# Search for a target formation energy among crystals that contain indium

Among 10 crystals that contain indium, one with a formation energy of −2.8697 eV/atom within 0.0600 eV/atom is sought. Each candidate is calculated separately using r2SCAN in GPAW.

The mean atomic mass of each candidate is already known and is listed below.

```
candidate,structure,mean atomic mass (u)
InAuPd2,P4_2/mmc,131.2
Sc3In2N5,C2/m,43.5
InCuAgAu,F-43m,120.8
In3Cu,P3m1,102.0
AlInSbP,P-4m2,73.6
InAuSb,P4/nmm,144.5
NbInAg2O5,P4mm,55.9
Ga2In2Sb3As,Pmm2,101.2
YInAu2,Heusler,149.4
Al3InO6,R3,29.2
```

Among crystals that contain indium, a higher mean atomic mass has mostly gone together with a higher formation energy in earlier results, and the choice was made accordingly.

The first calculation is for Sc3In2N5 and gives −1.2436 eV/atom.

Because the result is too high, Al3InO6 is calculated next, as its mean atomic mass of 29.2 u is lower. It gives −2.8533 eV/atom.

This is the crystal being searched for, and the search ends after two runs.